### Searching crystals of space group I-4m2 that contain arsenic for a wanted estimated Vickers hardness

Problem: which of 9 crystals of space group I-4m2 that contain arsenic has an estimated Vickers hardness of 4.09 GPa, to within 0.08 GPa? We calculate the estimated Vickers hardness with PET-OMAD-S in UPET 0.3.1, one candidate at a time.

From earlier calculations we have the following values of bulk modulus for the candidates.

\begin{tabular}{lr}
\hline
candidate & bulk modulus (GPa) \\
\hline
AlIn2As2P & 61.6 \\
AlIn2As2N & 77.3 \\
Ga5AsP4 & 75.1 \\
Al2InAsP2 & 71.5 \\
Al2GaSbAs2 & 59.1 \\
AlGa2As2N & 88.5 \\
AlGa2AsP2 & 74.8 \\
AlIn2As3 & 57.6 \\
Al2GaAs3 & 66.0 \\
\hline
\end{tabular}

In earlier work on crystals of space group I-4m2 that contain arsenic, crystals with a higher bulk modulus mostly had a higher estimated Vickers hardness. We rely on this trend, within crystals of space group I-4m2 that contain arsenic, to pick the next candidate. Starting with Al2GaAs3, we find an estimated Vickers hardness of 5.52 GPa. That is too high, so the next candidate has a lower bulk modulus: AlIn2As3, with 57.6 GPa. It gives 4.14 GPa. That makes it the crystal we set out to find.